Which of these 11 crystals of three elements has a refractive index of 1.927, give or take 0.040? We go through them one by one, computing the refractive index with PBEsol in Quantum ESPRESSO.

The earlier calculations give us the minimum direct gap of every candidate, as the table shows:

| candidate | structure | minimum direct gap (eV) |
|---|---|---|
| Mg3PCl3 | Pm-3m | 2.31 |
| MgZnTe2 | P-4m2 | 1.54 |
| Ba2SO | R-3m | 1.99 |
| ZnBeTe2 | P3m1 | 1.82 |
| Si3SnO8 | C2/m | 3.32 |
| AlGa3P4 | P-43m | 1.52 |
| ZrHfO4 | I4_1/a | 4.31 |
| Al2CO | P-6m2 | 1.78 |
| ScPO4 | I4_1/amd | 4.96 |
| ZrHf3O8 | P-42m | 4.54 |
| LaYO3 | R-3c | 4.25 |

Among earlier results for crystals of three elements, those with a larger minimum direct gap mostly have a lower refractive index, so that is what guides the choice here.

The first candidate is ZrHf3O8, with a refractive index of 2.273.

The result is too high, so a crystal with a larger minimum direct gap comes next: ScPO4, with a minimum direct gap of 4.96 eV. It gives 1.958.

This is the one we wanted, and the search ends after two runs.